## Going through crystals that contain tellurium for one with the wanted longitudinal speed of sound

Goal: find which of 8 crystals that contain tellurium has a longitudinal speed of sound of 4.59 km/s, within 0.05 km/s. We calculate the longitudinal speed of sound one candidate at a time with SevenNet-l3i5 in SevenNet.

Earlier calculations give the mean nearest-neighbour distance for all candidates, collected in this table.

```
candidate     structure  mean nearest-neighbour distance (Å)
Zn6TeS5            P3m1                                2.375
Ge4TeSe3           Cmmm                                2.850
Mg3CdNi2Te6          Pm                                2.648
CrCoTe2           P-3m1                                2.696
In2SnTe           I-42d                                2.890
Zn4Te3S            Pmm2                                2.528
Ca2ZrTeO6          C2/m                                2.167
Sc2Ge3Te3Se3       C2/m                                2.784
```

The choice is guided by earlier results for crystals that contain tellurium, where a larger mean nearest-neighbour distance mostly came with a lower longitudinal speed of sound.

We started with Sc2Ge3Te3Se3. Its longitudinal speed of sound comes out at 3.76 km/s.

Below target. Next is Mg3CdNi2Te6, with a smaller mean nearest-neighbour distance (2.648 Å). Result: 3.28 km/s.

That went the wrong way for Mg3CdNi2Te6. Mean nearest-neighbour distance clearly isn't the whole story, but the search goes on. Since the result is too low, a candidate with a smaller mean nearest-neighbour distance was selected, namely Zn6TeS5 (2.375 Å), which gives 4.61 km/s.

That matches 4.59 km/s within the tolerance, so this is our crystal.